### Screening crystals that contain rhenium by density of states near the Fermi level

We want to find, among 11 crystals that contain rhenium, one with a density of states near the Fermi level of 0.67 states/eV per atom give or take 0.03 states/eV per atom. Each candidate is calculated in turn using GPAW with PBEsol. For every candidate the mean atomic mass is known in advance, as shown here.

```
candidate   structure  mean atomic mass (u)
TiTaRe2          Pmmm                150.31
AlRe2B2          Cmmm                 84.20
Re7W3            P3m1                185.50
CrReO6           P4mm                 41.77
ReSi            P2_13                107.15
ReSb4             P-1                134.65
ReW              Cmmm                185.03
Pt2Re2SnSb        R3m                167.18
Re2Si          I4/mmm                133.50
BaReO3         P6_3mc                 74.31
Zn4GaRe         F-43m                 86.24
```

In earlier results for crystals that contain rhenium, the density of states near the Fermi level was mostly higher where the mean atomic mass was higher. We use that to pick the next candidate.

To begin, we calculate Zn4GaRe and obtain 0.63 states/eV per atom. The result is below the target. Next is ReSi, whose mean atomic mass is higher at 107.15 u, and it comes out at 0.65 states/eV per atom. This is the crystal we were looking for, and the search ends here.